### Matching the refractive index of ZrNCl (R-3m) to a target value through the pressure

For ZrNCl (R-3m), the pressure giving a refractive index of 2.404 (within 0.004) is determined by a series of PBE+D3(BJ) runs in VASP 6.6.1. No settings other than 0, 1.5, 3 and 4.5 GPa were considered in the runs.

The search is started at 3 GPa, which gives 2.433. As the result is too high and its dependence on the setting is not yet known, 1.5 GPa is tried as a second point. It yields 2.406. This is within the tolerance, and the search is ended.